For WN (WC type), at which biaxial strain in the (0001) plane does the in-plane stress come to -20.98 GPa within 2.00 GPa? This is settled by PBE calculations in GPAW. For reference, the available settings are -3, -1.5, +1.5 and +3 %, and no others.

A first calculation at +1.5 % comes out at 9.04 GPa. -1.5 % was chosen next because more stretching needs more tensile stress and the last value was too high. It comes out at -9.99 GPa. The last two runs, joined by a straight line, point to roughly -3.2 %. Running at -3 %, the nearest available, gives -22.05 GPa. That is near enough to -20.98 GPa. Search finished after three runs.